The aim here is to find the strain along [001] under uniaxial stress that gives Co7Rh (C2/m) a volume per atom of 10.991 Å³ within 0.009 Å³. All calculations were done with PBEsol in VASP 6.6.1. Only -2, -1, 0, +1 and +2 % can be used as settings.

I started at 0 %, which gives 10.903 Å³. The value so far is too low. Since stretching a crystal usually gives it more volume, I moved to +1 %, which gave 10.950 Å³.

Drawing a straight line through the two most recent results puts the target at roughly +1.9 %. The nearest setting I can use is +2 %. It gives 10.997 Å³. That is close enough to the target of 10.991 Å³, and no further runs were needed.